## Tuning of Co2Ni2PdPt (P3m1) toward a target uniaxial stress by means of the strain along [0001] under uniaxial stress

Calculations with PBEsol, performed in the unnamed plane-wave code, are used to find the strain along [0001] under uniaxial stress that brings the uniaxial stress of Co2Ni2PdPt (P3m1) to -2.43 GPa within 0.50 GPa. The set of settings for which runs are possible is limited to -1.6, -0.8, +0.8 and +1.6 %.

Starting at +0.8 %, the calculation yields 2.61 GPa. Because more stretching needs more tensile stress, and the current value is too high, the search was moved to -1.6 %. There, -5.53 GPa was obtained. The last two runs define a straight line that meets the target near -0.69 %. The closest setting that can be used is -0.8 %, which gives -2.70 GPa. This meets the target: at -0.8 %, -2.70 GPa is obtained.